Setting the shear modulus of InN (wurtzite) by varying the pressure

The shear modulus of InN (wurtzite) depends on the pressure. Runs with PBEsol in Quantum ESPRESSO are used to find where it comes to 45.39 GPa, within 0.60 GPa. Runs can only be done at 0, 5, 10, 15 and 20 GPa. Nothing in between is available.

A first run at 0 GPa gives a value of 54.16 GPa. With the first run at an extreme setting giving too high a value, there was only one way to go, and 10 GPa was run next, giving 48.90 GPa. A straight line through the two latest runs crosses the target at about 16.7 GPa. The run at 15 GPa, nearest to this, gives 45.55 GPa. This meets the tolerance, which ends the search after three runs.